This memo tracks a search: for ZnCdSeS (P3m1), what pressure brings the maximum zone-centre phonon frequency without LO shift to 310.0 cm⁻¹ within 1.0 cm⁻¹? Each run uses PBE in VASP 6.6.1. The choice is restricted to the settings we can actually run, which are 0, 1, 2 and 4 GPa.

Our first run is at 0 GPa. It comes out at 304.1 cm⁻¹. The starting run used an end-of-range setting, and the result undershot. Only one side is left to try, so 2 GPa comes next, with a result of 316.1 cm⁻¹.

A straight line through the last two runs reaches the target at about 1.0 GPa. The nearest available setting is 1 GPa, which gives 310.1 cm⁻¹. The search ends here, since this is within the tolerance. Total: three runs.